# Identification among crystals of two elements of a crystal with a given density

This entry records the search for a crystal, among 11 crystals of two elements, with a density of 6.5 g/cm³, within 0.2 g/cm³. The density is calculated with PBE in VASP 6.6.1, one candidate at a time. For all candidates, the mean atomic mass is available in advance, as shown below.

| candidate | structure | mean atomic mass (u) |
|---|---|---|
| Be2Co | P-3m1 | 26 |
| Er4Cl | P4/mmm | 141 |
| Ga3Sb | P-3m1 | 83 |
| RhN | Imm2 | 58 |
| MgO | R-3m | 20 |
| Rb3H2 | R-3c | 52 |
| RbP2 | P6/mmm | 49 |
| Si2I | P4/mmm | 61 |
| Na2H | P4mm | 16 |
| MoSi4 | Amm2 | 42 |
| Li2Y | I4/mmm | 34 |

Previous results for crystals of two elements suggest that the density is mostly higher when the mean atomic mass is higher, and the candidates are chosen accordingly. For the first candidate, Rb3H2, the calculation yields 2.3 g/cm³. This lies below the target. With its higher mean atomic mass of 141 u, Er4Cl is calculated next and gives 6.4 g/cm³. The result is within the tolerance, and the search ends with this crystal.